Identifying, among crystals that contain silver, a crystal of given longitudinal speed of sound

The task is to find which of 11 crystals that contain silver has a longitudinal speed of sound of 5.3 km/s, within 0.1 km/s. The longitudinal speed of sound is calculated for one candidate at a time with PBEsol in VASP 6.6.1.

Values of volume per atom for the candidates, as obtained in earlier calculations, are collected below.

| candidate | structure | volume per atom (Å³) |
|---|---|---|
| Y2AgAu | Heusler | 22.6 |
| Al2CuAgTe4 | I-4 | 28.4 |
| Sc4Cu3Ag | Im-3m | 17.4 |
| GaInAg2Te4 | I-4 | 31.4 |
| AlAgS2 | I-42d | 20.7 |
| TiAg4S4 | I-42m | 20.9 |
| TaNbAg2 | P4/mmm | 16.8 |
| In2Ag2Te3Se | C2 | 31.5 |
| Ca2ZnAg | Amm2 | 25.7 |
| Al3Ag | Cmmm | 16.3 |
| NaAgH2O2 | Pma2 | 10.2 |

The selection relies on a trend seen in earlier results for crystals that contain silver: a larger volume per atom mostly accompanies a lower longitudinal speed of sound. The first calculation, for GaInAg2Te4, gives 3.4 km/s. This is below the target, so a crystal with a smaller volume per atom is taken next: Al3Ag, with a volume per atom of 16.3 Å³. It gives 5.3 km/s. This meets the target within the tolerance, and the crystal sought is thus identified.